The question was which of 13 crystals that contain niobium would give a formation energy of −1.042 eV/atom, with a tolerance of 0.100 eV/atom. Candidates were calculated one after the other with LDA in VASP 6.6.1.

For all candidates, the mean atomic mass was available in advance, as listed in the following table.

```
candidate         structure  mean atomic mass (u)
Nb2Al3Ir           P6_3/mmc                  76.5
YNbSi2O8                I-4                  30.5
TaNbP2                 P3m1                  84.0
Sr2NbPbO6             Fm-3m                  57.1
TiNb2CN2               P3m1                  45.6
TaNb5P6                  Cm                  69.3
NbSeS                   R3m                  68.0
MgNbO3     cubic perovskite                  33.0
Ta2NbP3               P-3m1                  91.3
LaScNb2O8                C2                  41.5
TiNbCN                  R3m                  41.7
NaNbSeS               P-6m2                  56.7
Ti3NbSi4               Pmmm                  43.6
```

Previous results for crystals that contain niobium pointed to a higher formation energy in those with a higher mean atomic mass, and this served as the guide for the search. We started with Ta2NbP3, which gave −0.571 eV/atom. That was too high, so a crystal with a lower mean atomic mass came next: TaNbP2, whose mean atomic mass was 84.0 u. It gave −0.146 eV/atom. With TaNbP2, the result moved away from the target although the rule of thumb suggested otherwise, so the mean atomic mass was not the only factor at work. The search continued. Since the value was too high, the next candidate had a lower mean atomic mass. This was NbSeS, with a mean atomic mass of 68.0 u, and it gave −1.063 eV/atom. This was the crystal we had been looking for, and the search ended there.